I looked for the pressure at which In2CuAu4Sn (Pmm2) has a lattice parameter c of 10.539 Å, within 0.009 Å. The runs used PET-OMat-S in UPET 0.3.1. The calculations can only be done at 0, 4, 8, 12 and 16 GPa, so those are the values to pick from.

I started at 8 GPa. That gave 10.449 Å. The value so far is too low. We know that pressure usually shortens the lattice parameters. So I tried 4 GPa next. It gives 10.476 Å. Still short of the target, though the direction was right. I tried 0 GPa next. The result was 10.535 Å. This lies within the tolerance of the target. The search took three runs.